We look for the biaxial strain in the (001) plane that brings the volume per atom of CoSi (P2_13) to 10.443 Å³ within 0.030 Å³, using WC in Quantum ESPRESSO 7.5. Only -4.5, -3, -1.5 and 0 % are available as settings for the runs.

The search begins at −4.5 %, which gives 10.101 Å³. The current result is too low. We use the fact that stretching a crystal usually gives it more volume and choose −3 % as the next setting. This run gives 10.250 Å³. A linear estimate puts the target at about −1.1 %. The closest available setting is −1.5 %, which yields 10.422 Å³. With this run the target 10.443 Å³ is met within the tolerance. The search is complete after three runs.